Runs with PBE in VASP were used to locate the biaxial strain in the (001) plane at which the volume per atom of FeNi9Pt2 (Cmmm) equals 12.093 Å³ to within 0.020 Å³. Calculations can only be done at 0, +1.5, +3 and +4.5 %.

The first run, at 0 %, gives 11.854 Å³. So far the value is too low. The next setting follows from the fact that stretching a crystal usually gives it more volume, which points to +3 %. Its result is 12.097 Å³. That meets the target within the tolerance, and the search ends there.